**Volume per atom of ZrGeO4 (I-4m2) versus biaxial strain in the (110) plane: search for a target value**

Runs with r2SCAN in the unnamed code determine at which biaxial strain in the (110) plane the volume per atom of ZrGeO4 (I-4m2) comes to 12.70 Å³, within 0.02 Å³. Runs can be made at 0, +1.5, +3 and +4.5 % and at no other settings.

At +1.5 %, the first run yields 12.56 Å³. The result so far is too low. The search continues on the side indicated by the fact that stretching a crystal usually gives it more volume, with +4.5 % giving 12.86 Å³. A straight line through the last two runs reaches the target at about +2.9 %. The nearest available setting, +3 %, gives 12.71 Å³. The run at +3 % gives 12.71 Å³ and meets the target of 12.70 Å³, after three runs.